### Screening crystals that contain bismuth for a target formation energy

Among 16 crystals that contain bismuth, the search looks for a formation energy of -1.5943 eV/atom, within 0.0900 eV/atom. Each candidate is calculated in turn with SevenNet-l3i5 in SevenNet 0.13.0.

The table lists the mean nearest-neighbour distance of every candidate, taken from earlier calculations.

| candidate | mean nearest-neighbour distance (Å) |
|---|---|
| YCd4BiO4 (P4/mmm) | 2.365 |
| GaPd3BiS2 (R-3m) | 2.526 |
| YScBi2O6 (P3m1) | 2.281 |
| CuBi (NiAs type) | 2.711 |
| AlBiO3 (R3c) | 1.987 |
| GeBiSbS4 (I-4m2) | 2.763 |
| KZr2BiO6 (Amm2) | 2.159 |
| RbBi2 (cubic Laves) | 3.627 |
| BiSbTe3 (Cc) | 2.925 |
| Bi2SeO2 (I4/mmm) | 2.537 |
| Cd2BiSbO6 (R3) | 2.117 |
| KNb2BiO6 (P4/mmm) | 2.199 |
| Cs2TlBiBr6 (Fm-3m) | 3.188 |
| AlGaIn4Bi4P2 (C222) | 2.728 |
| Bi2SCl2O (P-4m2) | 2.785 |
| AlBi3O6 (R3) | 2.083 |

Among crystals that contain bismuth, a larger mean nearest-neighbour distance has mostly gone with a higher formation energy in earlier results, and the choice follows this.

1. For Cd2BiSbO6, the first candidate, the result is -1.2412 eV/atom.
2. Above the target. A smaller mean nearest-neighbour distance is tried with AlBiO3 (1.987 Å), which gives -2.0880 eV/atom.
3. A linear estimate gives a mean nearest-neighbour distance of about 2.063 Å. The closest remaining candidate is AlBi3O6, at 2.083 Å, with -1.5480 eV/atom.

The match to -1.5943 eV/atom identifies this crystal as the one sought. Three runs were made in all.